The question was at which share of As replaced by N the lattice parameter a of AlGa2As2P (I-4m2) would reach 3.86 Å, within 0.03 Å, and we answered it with PBE calculations in VASP 6.6.1. Only the settings 0, 25, 50, 75 and 100 % are admissible for the calculations.

Our first try was at 100 %, which came out at 3.44 Å. That first run, at the outermost setting, gave a value that was too low. Nothing lay past it, so we went the other way to 75 %, and the result was 3.59 Å.

The linear estimate from the last two runs put the target at about 30 %, so we went to 25 %, the nearest available setting. That gave 3.86 Å. That landed within the tolerance, which ended the search.